ZnPbSe2 (R-3m): adjusting the biaxial strain in the (0001) plane to set the density

Runs with PBEsol in the unnamed plane-wave code were used to locate the biaxial strain in the (0001) plane at which the density of ZnPbSe2 (R-3m) equals 7.99 g/cm³ to within 0.01 g/cm³. Calculations can only be done at -3.6, -2.4, -1.2 and 0 %.

At 0 %, the first calculation gives 7.79 g/cm³.

So far the value is too low. The next setting follows from the fact that stretching a crystal usually lowers its density, which points to -1.2 %. Its result is 7.88 g/cm³.

The straight line through the two most recent points crosses the target at about -2.7 %. Running at -2.4 %, the nearest option, gives 7.99 g/cm³.

The value is acceptably close to 7.99 g/cm³, so no further runs are needed.